Selection of a crystal from films that contain nitrogen for a set ionisation energy

To identify which of 13 films that contain nitrogen had an ionisation energy of 5.31 eV within 0.09 eV, the candidates were calculated individually with r2SCAN+D3(BJ) in VASP. The crystal structures had been relaxed beforehand with PBEsol. Earlier calculations had already provided the band gap for each candidate, as shown below.

```
candidate       crystal structure    film  band gap (eV)
CdCN2(110)                  I-42d  10.3 Å            2.5
Si2GeN4(010)               P2_1/m   7.4 Å            1.3
InN(110)              zinc blende   5.3 Å            0.8
Ca2HN(10-10)                P-3m1  15.0 Å            0.7
AlGaAsN(11-20)                R3m   7.1 Å            0.7
AlN(10-10)               wurtzite   8.1 Å            3.0
In3As2N(11-20)               P3m1   6.0 Å            0.6
Si3N4(0001)                P6_3/m   7.3 Å            2.3
CaGeN2(110)                 I-42d   7.7 Å            2.4
NaSnN(11-20)               P6_3mc   5.0 Å            0.6
Ga3AsPN(010)                   Cm   5.5 Å            1.0
NaN3(100)                    C2/m  17.7 Å            4.5
MgSnN2(11-20)                 R3m   6.8 Å            0.6
```

Earlier results for films that contain nitrogen showed that those with a larger band gap mostly had a higher ionisation energy, and this guided the choice of candidates.

1. The search began with NaSnN(11-20), which gave an ionisation energy of 3.83 eV.
2. To raise the result, a candidate with a larger band gap was selected, namely Si3N4(0001) (2.3 eV). It gave 6.02 eV.
3. By a linear estimate from the two latest results, the target corresponds to a band gap of about 1.7 eV. The closest remaining candidate, Si2GeN4(010) at 1.3 eV, yielded 6.08 eV.
4. Against the expected tendency, Si2GeN4(010) gave a value further from the target, so the band gap could not account for everything. As the value exceeded the target, the next candidate was Ca2HN(10-10), whose band gap was smaller at 0.7 eV. The result was 1.98 eV.
5. A linear estimate based on the last two results gave a band gap of about 1.2 eV. The candidate Ga3AsPN(010), with 1.0 eV, was closest and resulted in 5.49 eV.
6. A straight line through the last two results put the target at a band gap of about 1.0 eV. Of the candidates left, InN(110) came nearest, at 0.8 eV, and it gave 5.32 eV.

With this result the search was complete, as the crystal met the target.